Calculations with PBEsol in VASP determine the refractive index of 13 crystals that contain hafnium, one at a time, until one comes to 1.67, within 0.03.

The following values of band gap come from earlier calculations on the candidates.

```
candidate   structure  band gap (eV)
HfSi3Ge2N8         C2           1.95
ZrHf2SnO8       I-42m           3.65
HfTiO4          F-43m           4.05
HfSiO4         P4/nbm           4.00
HfNbNO3          P2_1           2.55
HfTiSe2S2          C2           1.29
ZrHf2SnO8          P1           3.38
BaSrZrHfO6      F-43m           3.37
HfTi3O8          Amm2           2.86
HfSnO4          P-4m2           1.86
ZrHfTiSiO8         P2           2.67
HfSn3O8         P-42m           1.73
Sr6HfO8         Fm-3m           3.64
```

For crystals that contain hafnium, earlier results link the band gap to the refractive index: where the band gap is larger, the refractive index is mostly lower. The choice of candidates follows this.

First, ZrHfTiSiO8 is calculated: 2.18.

The result exceeds the target. HfTiO4, whose band gap is larger at 4.05 eV, follows and gives 1.65.

This is the crystal that was looked for, and the search ends.